At which pressure does the density of Al3Ni2Cu3 (P4mm) come to 7.0 g/cm³, within 0.1 g/cm³? Runs with PET-OMat-S in UPET 0.3.1 were made to find out. No runs were possible between or beyond the listed settings, which were 0, 5, 10 and 15 GPa.

At 0 GPa, the first run gave 6.4 g/cm³. With the value so far too low, the search moved to the side indicated by the physics, because pressure raises the density. The run at 10 GPa gave 6.8 g/cm³. A linear estimate from the last two runs put the target at about 15.0 GPa. The run was made at 15 GPa, the nearest available, and gave 7.0 g/cm³. With this the target was reached within the tolerance. The search took three runs in total.